Matching a wanted minimum direct gap within crystals of space group Cm

The goal is a crystal with a minimum direct gap of 0.461 eV. A deviation of up to 0.100 eV is accepted. There are 15 crystals of space group Cm to choose from. We calculate them one by one with TPSS in VASP 6.6.1. A separate relaxation with PBEsol gave the crystal structures used here.

The mean atomic mass of each candidate is already known. The table lists it.

| candidate | mean atomic mass (u) |
|---|---|
| LaP3O8 | 30 |
| Zn4HgSe2S3 | 72 |
| In2AsP | 84 |
| LaAs3O8 | 41 |
| Ge3SnTe4 | 106 |
| Sn4Se3S5 | 73 |
| AlGa2InO6 | 38 |
| ScAl4InN6 | 29 |
| LaSb3O8 | 53 |
| LaBi3O8 | 74 |
| GaAlAs2 | 62 |
| Ge2TeS | 76 |
| MgAl4GeN6 | 24 |
| AlGaO3 | 29 |
| Al4Sb3As | 69 |

Among crystals of space group Cm, earlier results link a higher mean atomic mass to a smaller minimum direct gap in most cases. This guides the search. The first candidate is Al4Sb3As. Its minimum direct gap comes out at 1.015 eV. This lies above the target. We therefore try In2AsP, whose mean atomic mass is higher, at 84 u. Its result is 0.215 eV. From the last two results, a linear estimate gives a mean atomic mass of about 79 u. Among the remaining crystals, Ge2TeS is nearest, at 76 u. The calculation gives 0.481 eV. This is the crystal that was looked for. The search took three runs.